Progress report: searching crystals that contain fluorine for a chosen band gap

This search covers 14 crystals that contain fluorine. The aim is a band gap of 9.0 eV, with a tolerance of 0.3 eV, and the band gap is computed with HSE06 in VASP 6.6.1 for one candidate at a time. Before these calculations, the structures had already been relaxed with r2SCAN.

Below is the mean atomic mass of each candidate, which is available before any of the new calculations.

| candidate | structure | mean atomic mass (u) |
|---|---|---|
| Sr2Cu2SeSF2 | P4mm | 56.42 |
| RbFeF4 | P4/mmm | 36.22 |
| BaLiF3 | cubic perovskite | 40.25 |
| MgF2 | rutile | 20.77 |
| Rb2NaRhF6 | Fm-3m | 41.08 |
| VMnCuF6 | P4_2nm | 31.49 |
| Cs2InAgF6 | Fm-3m | 60.25 |
| CsRb2ScF6 | I4/m | 46.28 |
| Rb2InCuF6 | Fm-3m | 46.33 |
| SnF3 | Fm-3m | 43.93 |
| CsCdF3 | cubic perovskite | 60.46 |
| Na3YF6 | P2_1/c | 27.19 |
| TiZnF6 | R-3 | 28.40 |
| Sc2In2As3F3 | C2 | 60.13 |

We let earlier results guide the search. For crystals that contain fluorine, those with a higher mean atomic mass have mostly shown a smaller band gap.

The search begins with Rb2InCuF6, with a band gap of 1.6 eV. The result is below the target, which points to a crystal with a lower mean atomic mass. Next is MgF2 (20.77 u), giving 9.5 eV. Too high. We therefore moved to a higher mean atomic mass and took Na3YF6, with 27.19 u. It yields 8.9 eV. The result lies close enough to 9.0 eV, which makes this crystal the one we wanted. The search ended after three runs.